Using Quantum ESPRESSO at the PBE level, we looked for a crystal among 11 point defects in crystals that contain aluminium whose maximum gap near the Fermi level is 2.3 eV, within 0.1 eV, one calculation at a time.

From earlier calculations, the candidates have the following distances to the site's neighbours:

```
candidate,crystal structure,defect,mean distance to neighbours (Å)
Sc5AlN6,C2/m,"O-doped, cell of 24 atoms",2.27
AlBAs2,R3m,"Zn-doped, cell of 28 atoms",2.47
CaAlF5,C2/c,"Ge-doped, cell of 28 atoms",2.01
Sc3AlN4,R-3m,"Cd-doped, cell of 32 atoms",2.30
MgAl2O4,R3m,"F-doped, cell of 28 atoms",2.10
AlAs,zinc blende,"Te-doped, cell of 32 atoms",2.74
Al2O3,R3m,"16.7% N, −2% biaxial strain in the (0001) plane",2.06
GaAlN2,R3m,"Pb-doped, cell of 28 atoms",2.26
ScAl2InN4,Pm,"C-doped, cell of 32 atoms",2.10
ZnAlInO4,R3m,"Ge-doped, cell of 28 atoms",1.92
Al3GaO6,R3,"Pb-doped, cell of 40 atoms",2.29
```

For point defects in crystals that contain aluminium, earlier results show that a larger distance to the site's neighbours mostly goes with a smaller maximum gap near the Fermi level. The choice of candidate follows this.

We began with Ge-doped CaAlF5, which gives 3.3 eV. That is too high, so next is a crystal with a larger distance to the site's neighbours: Pb-doped GaAlN2, at 2.26 Å. It gives 1.3 eV. Too low. A smaller distance to the site's neighbours should help, so Al2O3 with 16.7% N (2.06 Å) comes next, giving 2.3 eV. That identifies the crystal sought, and no further candidates are needed.